The question was at which strain along [110] under uniaxial stress the maximum zone-centre phonon frequency without LO shift of BP (zinc blende) reaches 821 cm⁻¹, within 1 cm⁻¹. It was answered by calculations with PBEsol in VASP. The settings at which runs are possible are limited to -1.5, -1, -0.5 and 0 %.

The first run, at 0 %, gave 810 cm⁻¹.

Since the first run already used an extreme setting and its value came out too low, the search could only continue in one direction. The next run was made at -1 %, which gave 821 cm⁻¹. This agrees with the target of 821 cm⁻¹ within the tolerance. In total, two runs were made.